### Search among crystals of space group Pmmn for a target formation energy

This section records a search among 13 crystals of space group Pmmn for one with a formation energy of -1.19 eV/atom, within 0.10 eV/atom. Each candidate was calculated in turn with PBEsol in GPAW. The table below gives the known mean atomic mass of every candidate.

| candidate | mean atomic mass (u) |
|---|---|
| Pb2SeS | 131.4 |
| WSiGe | 94.9 |
| PtIr | 193.7 |
| InAu3 | 176.4 |
| HfNb3Si4 | 71.2 |
| Nb2O5 | 38.0 |
| HfTiS4 | 59.1 |
| TaNi3 | 89.3 |
| Cu2AgSn | 88.4 |
| SrFe2S2O | 46.6 |
| ZrHfC2 | 73.4 |
| NiSi | 43.4 |
| Ca2Mg2OF6 | 23.5 |

For crystals of space group Pmmn, earlier results indicate that a higher mean atomic mass mostly goes with a higher formation energy, and I chose the candidates with this in mind. A first run for Ca2Mg2OF6 gives -3.50 eV/atom. The result lies below the target, so the next candidate was Pb2SeS, with a higher mean atomic mass of 131.4 u. Its result is -0.54 eV/atom. A straight line through the last two results puts the target at a mean atomic mass of about 107.7 u. Of the remaining candidates, WSiGe comes nearest, at 94.9 u. It gives -0.23 eV/atom. The rule of thumb failed for WSiGe, whose result moved away from the target. The mean atomic mass is not the only factor, so I went on with the search. Since the result is too high, the next candidate has a lower mean atomic mass. I chose SrFe2S2O (46.6 u), which gives -1.17 eV/atom. This crystal is the one I was looking for.